This memo records a search among 14 crystals of four elements for a Debye temperature of 330.7 K within 20.0 K, calculating one candidate at a time with MACE-MPA-0 in MACE.

Candidate volumes per atom from earlier calculations are tabulated below.

| candidate | structure | volume per atom (Å³) |
|---|---|---|
| MnAlCoSi | F-43m | 11.18 |
| ScNb2VB4 | Amm2 | 11.08 |
| Al4Sb2AsP | Pm | 25.51 |
| SrHfAl2O6 | P4/mmm | 10.29 |
| HfAl2SnO6 | P4/mmm | 10.36 |
| In4AuPdSb4 | C222 | 25.86 |
| AlFe2BiO6 | R3 | 11.49 |
| ZrAlWC | P6_3mc | 14.88 |
| NaLi7B4O10 | P1 | 9.86 |
| Al2In3As3P2 | R3m | 25.79 |
| AlIn2P2N | Pm | 19.99 |
| CuAu2Pd3Sn2 | Pmm2 | 17.12 |
| Fe3NiPt3Ir | P2/m | 13.91 |
| La2Al4Ag3Au3 | Amm2 | 20.25 |

Within crystals of four elements, earlier results link a larger volume per atom to a lower Debye temperature in most cases. The selection relies on this.

AlFe2BiO6 is calculated first. Its Debye temperature is 454.3 K. Since the value exceeds the target, ZrAlWC is chosen next for its larger volume per atom of 14.88 Å³. Result: 416.6 K. The result is above the target, so the next candidate has a larger volume per atom: AlIn2P2N, at 19.99 Å³. It gives 319.9 K. This is the crystal sought, and the search ends.